Calculations with PBE in GPAW, made for one candidate at a time, are used to identify which of 10 crystals of space group P-3m1 that contain bromine has a band gap of 0.709 eV, within 0.100 eV.

Known from earlier calculations, the mean nearest-neighbour distance of the candidates is as follows.

<table>
<tr><th>candidate</th><th>mean nearest-neighbour distance (Å)</th></tr>
<tr><td>InAgBr2</td><td>3.04</td></tr>
<tr><td>Rb3I2Br</td><td>3.64</td></tr>
<tr><td>KTlBr2</td><td>3.36</td></tr>
<tr><td>RbAgBr2</td><td>3.10</td></tr>
<tr><td>Ag3I2Br</td><td>3.02</td></tr>
<tr><td>KAgBr2</td><td>3.05</td></tr>
<tr><td>Cs3Bi2Br9</td><td>3.10</td></tr>
<tr><td>Na3I2Br</td><td>3.16</td></tr>
<tr><td>K3I2Br</td><td>3.48</td></tr>
<tr><td>KAuBr2</td><td>3.04</td></tr>
</table>

Among crystals of space group P-3m1 that contain bromine, a larger mean nearest-neighbour distance has mostly gone with a larger band gap in earlier results. The choice of candidate follows this. The search starts with K3I2Br, whose band gap is found to be 3.798 eV. This is too high, so a crystal with a smaller mean nearest-neighbour distance comes next: Ag3I2Br, whose mean nearest-neighbour distance is 3.02 Å. It gives 0.773 eV. Since its value falls within the tolerance, this crystal is the one sought.